Matching a wanted band gap across crystals that contain tin

Which of 14 crystals that contain tin has a band gap of 4.0 eV within 0.1 eV? Band gap is calculated one candidate at a time with rSCAN in GPAW. Before these calculations, all structures were relaxed with PBE.

Mean atomic mass, already known, for each candidate:

\begin{tabular}{lr}
\hline
candidate & mean atomic mass (u) \\
\hline
Cs2SnICl5 (I4mm) & 77 \\
Ge7Sn (Cm) & 78 \\
Si3SnO8 (C2) & 28 \\
HfGe3Sn4 (P3m1) & 109 \\
Si14GeSn (P-42m) & 37 \\
SiSn3O8 (Immm) & 43 \\
Si2GeSnO8 (P1) & 31 \\
CuAuSn8 (C222) & 121 \\
SiGe3Sn4 (P3m1) & 90 \\
Cs4SnS4 (P-43m) & 87 \\
Cu6SiSn (Pmm2) & 66 \\
Ge7Sn (Pmm2) & 78 \\
TaGe3Sn4 (P3m1) & 109 \\
Si7Sn (P-43m) & 39 \\
\hline
\end{tabular}

In earlier results for crystals that contain tin, mean atomic masses and band gaps mostly move in opposite directions: a higher mean atomic mass usually means a smaller band gap. This guides the choice. The first candidate, CuAuSn8, gives 0.0 eV. Since the result falls short, the next pick has a lower mean atomic mass: Si14GeSn at 37 u, yielding 0.5 eV. Below the target, so a lower mean atomic mass is tried next. Si3SnO8, at 28 u, gives 4.1 eV. Done after three runs: Si3SnO8 reaches 4.1 eV.